Target: a transverse speed of sound of 1.9 km/s, within 0.1 km/s, for one of 9 crystals that contain manganese. Calculations are done one at a time with MACE-MPA-0 in MACE. Each candidate already has a calculated mean nearest-neighbour distance. These are:

| candidate | structure | mean nearest-neighbour distance (Å) |
|---|---|---|
| ZrMnF6 | Fm-3m | 2.056 |
| MnNi6Pt | P4/mmm | 2.533 |
| MnRuP2 | Pmc2_1 | 2.302 |
| TiMnAsP | P3m1 | 2.447 |
| TiNb2MnP2 | Pmn2_1 | 2.457 |
| TiMnBiAs | P3m1 | 2.639 |
| Ta2MnFe | P4/mmm | 2.645 |
| Mn2CdReGe2 | Cccm | 2.576 |
| Mn2TeSe | P-6m2 | 2.758 |

Guide for the choice: in earlier results for crystals that contain manganese, a larger mean nearest-neighbour distance mostly comes with a lower transverse speed of sound.

Beginning with ZrMnF6 gives 2.9 km/s.

To bring the value down, TiMnAsP is chosen (mean nearest-neighbour distance 2.447 Å, larger). Result: 3.1 km/s.

The rule of thumb fails for TiMnAsP: its result lies further off. The mean nearest-neighbour distance is only a rough guide. To bring the value down, Mn2TeSe is chosen (mean nearest-neighbour distance 2.758 Å, larger). Result: 2.0 km/s.

It meets the target of 1.9 km/s. This is the crystal sought.